This section finds the biaxial strain in the (001) plane giving Si2GeSnO8 (Cmmm) a density of 5.495 g/cm³, within 0.010 g/cm³, using PBE calculations in GPAW. Calculations are available only at -1.6, -0.8, 0, +0.8 and +1.6 %.

The first run, at 0 %, gives 5.432 g/cm³. Value so far: too low. Physically, stretching a crystal usually lowers its density. The search therefore moves to −1.6 %, with the result 5.553 g/cm³. A linear estimate based on the last two runs gives −0.83 %. The closest available setting is −0.8 %. It yields 5.493 g/cm³. This value meets the target within the tolerance, and the search is finished after three runs.